### Which of the crystals that contain iron has the required density of states near the Fermi level?

Among 15 crystals that contain iron, which one has a density of states near the Fermi level equal to 0.62 states/eV per atom, to within 0.03 states/eV per atom? We answer this by calculating the density of states near the Fermi level of candidates in turn, using PBE in Quantum ESPRESSO 7.5.

For each candidate the mean nearest-neighbour distance has been calculated before, and the values are listed in the table.

| candidate | mean nearest-neighbour distance (Å) |
|---|---|
| Fe2Ni2N (P4/mmm) | 2.04 |
| Ti2FeS4 (C2/m) | 2.39 |
| LaFeO3 (cubic perovskite) | 2.10 |
| Ba2NbFeO6 (Pmm2) | 2.15 |
| Fe2Ni3 (Immm) | 2.50 |
| FeGe (P6/mmm) | 2.48 |
| GaFe2N3 (Imm2) | 1.86 |
| FeCo7 (Fmmm) | 2.48 |
| GaFeO3 (cubic perovskite) | 2.02 |
| TiFeO3 (R-3) | 1.94 |
| FeNi3 (I4/mmm) | 2.50 |
| FeNi2 (cubic Laves) | 2.45 |
| LaFeS3 (cubic perovskite) | 2.48 |
| FePb (P2_13) | 2.78 |
| ZnFeNiAu (Pmm2) | 2.60 |

We are guided by earlier results for crystals that contain iron: within this group, a larger mean nearest-neighbour distance mostly goes with a higher density of states near the Fermi level.

1. Starting with Fe2Ni3, the calculation gives 0.86 states/eV per atom.
2. To bring the value down, we move to Ti2FeS4, whose mean nearest-neighbour distance of 2.39 Å is smaller. Its result is 0.64 states/eV per atom.

That matches the target of 0.62 states/eV per atom, so this crystal is the one sought.